Identification of a crystal with a target density among crystals of two elements

Among 11 crystals of two elements, one is to be found whose density equals 2.6 g/cm³ within a tolerance of 0.3 g/cm³. The candidates are calculated one after another, with MACE-MPA-0 in MACE. For all candidates, the mean atomic mass is known in advance. The values are as follows.

| candidate | structure | mean atomic mass (u) |
|---|---|---|
| BaCd | CsCl type | 124.9 |
| Si5Ge | P-3m1 | 35.5 |
| MoN | P-62m | 55.0 |
| ZrSi | Pnma | 59.7 |
| NbPt2 | Immm | 161.0 |
| TiAl2 | Cmcm | 33.9 |
| Cu3Sn | P6_3/mmc | 77.3 |
| ZrCd | P4/nmm | 101.8 |
| Hf3C2 | P6_3/mmc | 111.9 |
| LuZr | P-3m1 | 133.1 |
| InPb2 | I4/mmm | 176.4 |

Among crystals of two elements, a higher mean atomic mass has mostly been found to go with a higher density. The choice of candidates is guided accordingly. For ZrSi, taken first, the density comes out as 5.6 g/cm³. This is too high, so a crystal with a lower mean atomic mass is taken next: Si5Ge, whose mean atomic mass is 35.5 u. It gives 2.8 g/cm³. The search is concluded here, as this crystal gives the required value.